This section reports on a search for the biaxial strain in the (001) plane at which ZrTiZn2O6 (C2/m) attains an in-plane stress of 4.4 GPa, with a tolerance of 0.4 GPa. All runs use PBE in the unnamed code. Calculations can be carried out only at the following settings: -2, -1, +1 and +2 %.

The initial run was made at -1 % and produced -2.2 GPa. Because more stretching needs more tensile stress, a value that is too low indicates which side of the range to pursue. The run at +2 % was chosen on that basis and yields 4.2 GPa. This lies within the tolerance of the target, and the search is concluded after two runs.